The aim was to identify, among 12 crystals of space group R3, a crystal whose band gap is 2.531 eV to within 0.100 eV, with each candidate calculated in turn by PBEsol in Quantum ESPRESSO 7.5.

The following table lists the mean atomic mass, already known, for each of the candidates.

| candidate | mean atomic mass (u) |
|---|---|
| Li2Nb2S3O3 | 34.39 |
| CsCdN3O6 | 34.85 |
| MnCr3Si4 | 40.41 |
| Co3NiGe4 | 65.75 |
| Mg2TiSnO6 | 31.12 |
| YGa2InO6 | 43.92 |
| Ti2MnSnO6 | 36.54 |
| LiNbO3 | 29.57 |
| V2IrRuO6 | 49.12 |
| GaHgSn2O6 | 60.37 |
| Nb2V3WC3 | 62.06 |
| Li2BiAsO6 | 39.38 |

In earlier results for crystals of space group R3, crystals with a higher mean atomic mass mostly had a smaller band gap, which guides the selection here.

The search starts with GaHgSn2O6, which yields a band gap of 0.000 eV. Since the result falls short of the target, we moved to a lower mean atomic mass and calculated Li2Nb2S3O3 (34.39 u), obtaining 0.652 eV. As the result is too low, LiNbO3 was taken next because of its lower mean atomic mass, 29.57 u, and it gives 2.481 eV. With this result, the search has found the crystal it was looking for, after three runs.